Using PBE in VASP 6.6.1, candidates from 9 films with (010) faces that contain selenium are calculated one after another to find an ionisation energy of 4.1 eV, within 0.1 eV. Listed below is the mean nearest-neighbour distance of every candidate, as obtained in earlier calculations.

```
candidate         crystal structure    film  mean nearest-neighbour distance (Å)
AlAgSeS(010)                     Cc  12.5 Å                               2.3741
Zn3Be3Se2S4(010)                 Cm   5.6 Å                               2.1365
BeCd2Se2S(010)                 Imm2  12.3 Å                               2.3521
BiSbTe2Se(010)                   Cm   4.2 Å                               2.7390
In2Sb2Te5Se(010)                 Cm   8.5 Å                               2.7720
CsRbAu2Se2(010)                Amm2  14.3 Å                               2.8219
Zn3CdHg2Se6(010)                 Cm  19.0 Å                               2.5175
Zn6Se5S(010)                     Cm   6.0 Å                               2.3947
Zn2CdSe3(010)                  Imm2  18.7 Å                               2.4946
```

Among films with (010) faces that contain selenium, a larger mean nearest-neighbour distance has mostly gone with a lower ionisation energy in earlier results. The choice of candidates follows this trend.

For BeCd2Se2S(010), the first candidate, the ionisation energy comes out as 5.4 eV. Too high. Next comes In2Sb2Te5Se(010), whose mean nearest-neighbour distance is larger, at 2.7720 Å, and its result is 5.2 eV. With the result too high, CsRbAu2Se2(010) is chosen for its larger mean nearest-neighbour distance of 2.8219 Å. It yields 4.1 eV. Here the search stops, since this crystal meets the target within the tolerance.